The volume per atom of GaInSbP (P3m1) depends on the biaxial strain in the (0001) plane. We look for the biaxial strain in the (0001) plane at which it equals 29.1 Å³, within 0.1 Å³. All runs use PBE in VASP. The calculations are limited to the settings -1.6, -0.8, 0, +0.8 and +1.6 %.

Start with a run at -0.8 %. This gives 28.0 Å³. Physics helps here: stretching a crystal usually gives it more volume. The current value is too low. So we move to +0.8 %. Its result is 28.7 Å³. A linear estimate from the last two runs gives about +1.71 %. The nearest setting we can use is +1.6 %. There the value is 29.0 Å³. That is close enough to 29.1 Å³. No further run is needed.